## Adjusting biaxial strain in the (100) plane to reach a set mean nearest-neighbour distance for SrSnO3 (Imma)

SevenNet-l3i5 calculations in SevenNet 0.13.0 are used to find at which biaxial strain in the (100) plane the mean nearest-neighbour distance of SrSnO3 (Imma) equals 2.1956 Å, within 0.0030 Å. Calculations can be carried out only at the following settings: -2, -1, 0, +1 and +2 %.

The search starts at -1 %, which gives 2.1584 Å.

At this stage the value is too low. Given that stretching a crystal usually moves its atoms apart, 0 % is the setting to try next, and it gives 2.1721 Å.

From a linear estimate through the last two runs, the target lies near +1.7 %. The run at +2 %, the closest available, gives 2.1964 Å.

The search is complete, since this value is within the tolerance.

In order of execution, the runs discussed so far are summarized below.

```
strain (%)  mean nearest-neighbour distance (Å)
-1                                       2.1584
0                                        2.1721
2                                        2.1964
```